For BaSrZr2O6 (P4/mmm), the aim is to find the shear strain between [001] and [100] at which the minimum direct gap comes to 3.332 eV within 0.020 eV. Calculations with PBEsol, carried out in GPAW, settle the matter. Only the settings 0, +2.25, +4.5 and +6.75 % are open to calculation, which means that the value in question has to be located within this fixed set.

We begin at 0 %, where the calculation gives 3.447 eV. The search began at an end of the available settings, where the result proved too high. With every remaining option on the opposite side, the natural next step was +2.25 %, and it produced 3.339 eV. This meets the target 3.332 eV within the tolerance, which concludes the search after two runs.